Biaxial strain in the (001) plane as a route to a target mean nearest-neighbour distance in GaP (zinc blende)

For GaP (zinc blende), we seek the biaxial strain in the (001) plane at which the mean nearest-neighbour distance comes to 2.3613 Å within 0.0010 Å, using PBE calculations in CP2K 2026.2. Calculations are available only at -3, -2, -1 and 0 %, so the answer must be chosen from these settings.

In the first run, at 0 %, the value obtained is 2.3887 Å. The value so far is too high. Since stretching a crystal usually moves its atoms apart, the next run uses -2 %, which gives 2.3705 Å. The last two points, joined by a straight line, meet the target at roughly -3.0 %. The closest available setting is -3 %, with a result of 2.3616 Å. With this result inside the tolerance, the search stops.